### Films that contain scandium screened for density of states near the Fermi level

Among 17 films that contain scandium, I searched for one with a density of states near the Fermi level of 0.63 states/eV per atom, within 0.05 states/eV per atom. The calculations used PBEsol in VASP 6.6.1, one candidate per run. From earlier calculations we have the mean nearest-neighbour distance for each candidate:

| candidate | crystal structure | film | mean nearest-neighbour distance (Å) |
|---|---|---|---|
| MgSc2Ga2(100) | P4/mbm | 3.6 Å | 2.770 |
| LiSc2Pt(110) | Heusler | 6.9 Å | 2.769 |
| ScN(110) | rock salt | 11.1 Å | 2.157 |
| ScPd3(111) | Cu3Au type | 6.8 Å | 2.749 |
| ScAlCdAg(110) | F-43m | 9.4 Å | 2.834 |
| LuSc2S3(110) | – | 11 Å, Lu at the surface | 2.557 |
| ScBi(001) | rock salt | 11.9 Å | 2.935 |
| Sc2AgAuGe2(10-10) | – | 8 Å, Au at the surface | 2.655 |
| MgScZnPt(110) | – | 9 Å, Mg at the surface | 2.717 |
| Sc2HfNbGa4(110) | – | 8 Å, Hf at the surface | 2.838 |
| Mg2Sc(10-10) | P6_3/mmc | 8.3 Å | 3.134 |
| LaScGe(100) | I4/mmm | 4.3 Å | 2.809 |
| ScS(110) | – | 11 Å, Sc at the surface | 2.520 |
| ScInAu2(110) | Heusler | 4.7 Å | 2.807 |
| YSc2N3(110) | I4/mmm | 9.3 Å | 2.209 |
| LiSc(0001) | – | 10 Å, Sc at the surface | 3.053 |
| LuScPCl(11-20) | R3m | 7.6 Å | 2.581 |

Earlier results tell us something about films that contain scandium. When the mean nearest-neighbour distance is larger, the density of states near the Fermi level is mostly higher too. I relied on that.

The first candidate is Sc2AgAuGe2(10-10). Its density of states near the Fermi level comes out as 0.51 states/eV per atom. The value is too low. Next came MgScZnPt(110), with a larger mean nearest-neighbour distance of 2.717 Å. That gives 0.52 states/eV per atom. Too low, so I picked MgSc2Ga2(100), whose mean nearest-neighbour distance is larger at 2.770 Å. Its result is 1.27 states/eV per atom. Too high, so I picked ScPd3(111), whose mean nearest-neighbour distance is smaller at 2.749 Å. Its result is 0.65 states/eV per atom. That settles it, after four runs in total.